We ask at which biaxial strain in the (0001) plane the Fermi velocity of MoN (WC type) reaches 6.44 ×10⁵ m/s, within 0.02 ×10⁵ m/s, and answer this with calculations using r2SCAN in VASP. Only the settings 0, +0.8, +1.6 and +2.4 % enter the calculations, so the answer must come from among them.

Starting at +1.6 %, we find 6.22 ×10⁵ m/s.

The first value is too low, but the way up is not yet clear. A run at 0 % gives 6.44 ×10⁵ m/s.

The value now falls within the tolerance, which ends the search after two runs.